# Search among crystals of three elements for a given shear modulus

We screen 10 crystals of three elements for a shear modulus of 75 GPa, within 4 GPa, calculating one candidate after another with PET-OMat-S in UPET 0.3.1.

Earlier calculations provide the mean nearest-neighbour distances below for the candidates.

| candidate | structure | mean nearest-neighbour distance (Å) |
|---|---|---|
| Zn2CdTe3 | P6_3mc | 2.708 |
| Cu5PdSn2 | Pmm2 | 2.660 |
| NbGaCo2 | P4/mmm | 2.541 |
| Al2SbAs | C222 | 2.545 |
| Ti5Ta3Si8 | Pmm2 | 2.597 |
| Co3Ni2Ru3 | Pmm2 | 2.518 |
| ScIn3Pt2 | R3m | 2.759 |
| Sc3GaN4 | P4/mmm | 2.191 |
| K2ReBr6 | Fm-3m | 2.809 |
| Al3Ni2Ag | P2/m | 2.494 |

In crystals of three elements, earlier results link a larger mean nearest-neighbour distance mostly to a lower shear modulus. This trend guides which candidate comes next.

ScIn3Pt2 comes first and gives 24 GPa. Too low, so we move to a smaller mean nearest-neighbour distance: Al2SbAs, with 2.545 Å, gives 34 GPa. To raise the result, Co3Ni2Ru3 is chosen for its smaller mean nearest-neighbour distance of 2.518 Å. It gives 121 GPa. Since the value exceeds the target, NbGaCo2 follows, with a larger mean nearest-neighbour distance (2.541 Å) and a result of 73 GPa. This lies within tolerance, so this crystal is the one sought.